### Among crystals that contain palladium, one with the right density

Among 16 crystals that contain palladium, we look for one whose density is 6.72 g/cm³, give or take 0.40 g/cm³, using TPSS in VASP to calculate one candidate after another. What is known in advance is the mean atomic mass of each candidate, given in the following table.

\begin{tabular}{lrr}
\hline
candidate & structure & mean atomic mass (u) \\
\hline
Sr2PdS3 & Immm & 62.97 \\
Mn2CoPd & P4/mmm & 68.81 \\
PdPtSiGe & P2\_1/m & 100.55 \\
AuPd & R-3m & 151.69 \\
PdSn & R-3m & 112.56 \\
Co2Pd & P4/mmm & 74.76 \\
Ti2PdPtSi4 & Pm & 63.70 \\
PdPtP & P-62m & 110.82 \\
Cu2AgAuPd2Sn2 & Pm & 110.27 \\
NiPdSiGe & Pmn2\_1 & 66.46 \\
Al2Pd & antifluorite & 53.46 \\
TaPd3 & I4/mmm & 125.05 \\
AuPd & CsCl type & 151.69 \\
PdTe2 & CdI2 type & 120.54 \\
MnCoPdPt & P4mm & 103.84 \\
Sr2PdSe3 & Immm & 86.43 \\
\hline
\end{tabular}

Earlier results for crystals that contain palladium show that those with a higher mean atomic mass mostly have a higher density. This guides the choice of the next candidate. The search starts with PdPtP, whose density turns out to be 12.50 g/cm³. The value is above the target, so the next choice is Sr2PdS3, with a lower mean atomic mass of 62.97 u, and it gives 4.34 g/cm³. The last two results, taken along a straight line, suggest a mean atomic mass of about 76.93 u. Among the remaining candidates, Co2Pd with 74.76 u lies closest. Its result is 7.77 g/cm³. A straight-line estimate from the last two runs calls for a mean atomic mass of around 71.15 u. Next comes Mn2CoPd, the nearest remaining candidate at 68.81 u, which gives 8.70 g/cm³. Here the rule of thumb fails: Mn2CoPd takes the result away from the target. Clearly the mean atomic mass is not the whole story, and the search goes on. Since the result is too high, the search turns to Ti2PdPtSi4, whose mean atomic mass is lower at 63.70 u. Its result is 6.93 g/cm³. That matches the target of 6.72 g/cm³ within the tolerance, so the search ends with this crystal.